# Search over biaxial strain in the (11-20) plane for a chosen minimum direct gap of TiSi3O8 (R-3m)

The minimum direct gap of TiSi3O8 (R-3m) depends on the biaxial strain in the (11-20) plane, and LDA runs in SIESTA 5.4.2 are used to find where it reaches 4.400 eV, within 0.006 eV. A prior relaxation with PBEsol provided the crystal structures for these calculations. Runs are available only at the following settings: -2.25, -1.5, -0.75 and 0 %.

Starting at 0 %, the run returns 4.277 eV.

Only settings on one side of the first run remain, since that run sat at the end of the range and fell below the target. Running -1.5 % gives 4.373 eV.

From the last two runs, a linear estimate places the target at about -1.92 %. At -2.25 %, the nearest setting available, the result is 4.402 eV.

The target of 4.400 eV is met within the tolerance after three runs.

Each run mentioned so far is listed below, ordered by the time it was made.

```
strain (%)  minimum direct gap (eV)
0                             4.277
-1.5                          4.373
-2.25                         4.402
```